Target: a Fermi velocity of 7.29 ×10⁵ m/s, within 0.10 ×10⁵ m/s, among 8 crystals with the rock-salt structure that contain carbon. Each candidate is calculated separately with PBEsol in GPAW. From earlier calculations, the mean nearest-neighbour distance of each candidate is already known:

<table>
<tr><th>candidate</th><th>mean nearest-neighbour distance (Å)</th></tr>
<tr><td>GeC</td><td>2.173</td></tr>
<tr><td>SnC</td><td>2.367</td></tr>
<tr><td>ScC</td><td>2.317</td></tr>
<tr><td>VC</td><td>2.065</td></tr>
<tr><td>NbC</td><td>2.221</td></tr>
<tr><td>InC</td><td>2.378</td></tr>
<tr><td>TiC</td><td>2.149</td></tr>
<tr><td>CrC</td><td>2.016</td></tr>
</table>

Earlier results for crystals with the rock-salt structure that contain carbon show that those with a larger mean nearest-neighbour distance mostly have a higher Fermi velocity as well. That guides which candidate to try. The first run is for CrC: 2.79 ×10⁵ m/s. The result is below the target, so the next candidate should have a larger mean nearest-neighbour distance. InC has 2.378 Å and comes out at 7.94 ×10⁵ m/s. The last two results, joined by a straight line, point to a mean nearest-neighbour distance of about 2.332 Å. Among the candidates left, ScC is nearest, with 2.317 Å, and gives 5.79 ×10⁵ m/s. A straight line through the last two results puts the target at a mean nearest-neighbour distance of about 2.360 Å. Among the remaining candidates, SnC comes nearest, at 2.367 Å. It gives 6.67 ×10⁵ m/s. Nothing found after four runs. The goal was 7.29 ×10⁵ m/s, and the results point to a mean nearest-neighbour distance somewhere between 2.367 Å and 2.378 Å. No candidate left to try sits in that range. The nearest value came from SnC, with 6.67 ×10⁵ m/s.